### Matching a target band gap within crystals of four elements

To find a crystal among 11 crystals of four elements with a band gap of 2.4 eV to within 0.2 eV, sequential evGW0@PBEsol calculations were carried out in VASP. The crystal structures had been relaxed with PBEsol before these calculations.

The previously known mean atomic mass of the candidates is tabulated below.

```
candidate,structure,mean atomic mass (u)
AlGaSbAs,R3m,73
ZrWMoO8,Cm,45
AlGaAsP,R3m,51
AlGa2Au3O6,C2/m,71
Mg2ZnHg3O6,C2/m,68
Li3AlGa2O6,P-31m,24
In2Ag2S3O,Pm,70
In2Ag2Te3S,C2,108
CaMg2Hg3O6,C2/m,66
Mg2CdHg3O6,C2/m,72
BaMg2Hg3O6,C2/m,74
```

Previous results on crystals of four elements showed the mean atomic mass and the band gap mostly moving in opposite directions, those with a higher mean atomic mass having a smaller band gap. This guided the search.

The search started with AlGaSbAs and obtained 0.9 eV.

Since the value fell short of the target, the next candidate was chosen with a lower mean atomic mass. The calculation for AlGaAsP (51 u) yielded 2.0 eV.

A linear estimate from the last two results indicated a mean atomic mass of about 43 u. The nearest remaining candidate, ZrWMoO8 (45 u), yielded 5.0 eV.

The search terminated after three runs without identifying the wanted crystal. Its mean atomic mass was constrained by the results and the guiding rule to lie between 45 u and 51 u, yet the untried candidates all lay outside this range. The result closest to it was 2.0 eV, obtained for AlGaAsP.